Screening crystals of space group Pmmm by formation energy

This search goes through 10 crystals of space group Pmmm for a formation energy of -2.787 eV/atom, within 0.060 eV/atom. SevenNet-0+D3(BJ) calculations in SevenNet 0.13.0 treat one candidate at a time.

Earlier calculations give the mean nearest-neighbour distance of each candidate:

```
candidate,mean nearest-neighbour distance (Å)
SnSiO4,1.878
HfTiO4,2.003
GeSnO4,1.962
BaSrTiSnO6,2.161
SiGeSn2O8,1.913
ZrHfTi2O8,2.005
ZrTiO4,2.010
Hf4SiGeSn2O16,1.947
SrHfTiPbO6,2.154
BaSrHfTiO6,2.170
```

Among crystals of space group Pmmm, a larger mean nearest-neighbour distance has mostly gone with a lower formation energy in earlier results. The choice follows this trend.

The search starts with SrHfTiPbO6, which gives -2.942 eV/atom. The result falls short of the target, so a crystal with a smaller mean nearest-neighbour distance follows. ZrTiO4, with 2.010 Å, gives -3.175 eV/atom. Contrary to the guide, ZrTiO4 moves the result away from the target. Other factors besides the mean nearest-neighbour distance matter here. The search continues. Since the value is too low, Hf4SiGeSn2O16 is tried next for its smaller mean nearest-neighbour distance of 1.947 Å. It gives -2.768 eV/atom. A match. Search finished after three runs.